Which strain along [001] under uniaxial stress brings the density of WMoC (Pca2_1) to 13.20 g/cm³, within 0.01 g/cm³, can be answered with PBEsol calculations in VASP, and that is what was done here. Only -1.6, -0.8, 0, +0.8 and +1.6 % are available as settings for the runs.

The first run, at -1.6 %, gives 13.25 g/cm³. Because stretching a crystal usually lowers its density, a result that is too high points toward -0.8 %. Running that setting gives 13.20 g/cm³. That meets the target within the tolerance, so we can stop here.